This work finds, by PBE calculations with CP2K, the biaxial strain in the (10-10) plane for which the mean nearest-neighbour distance of YZnGaO4 (R3m) equals 2.005 Å to within 0.001 Å. The accessible settings are limited to -1.6, -0.8, 0, +0.8 and +1.6 %.

At +1.6 %, the initial calculation yields 2.026 Å.

Physical reasoning sets the next step: stretching a crystal usually moves its atoms apart. As the value is too high, the search continues at +0.8 % and obtains 2.020 Å.

The last step went the right way but not far enough, so 0 % is next. It gives 2.014 Å.

Still short of the target after a step in the right direction, the search continues at -1.6 %, yielding 1.996 Å.

From a straight line through the two latest results, the target lies near -0.80 %. We use -0.8 %, the closest setting, and obtain 2.005 Å.

This lies within the tolerance of the target, so the search ends after five runs.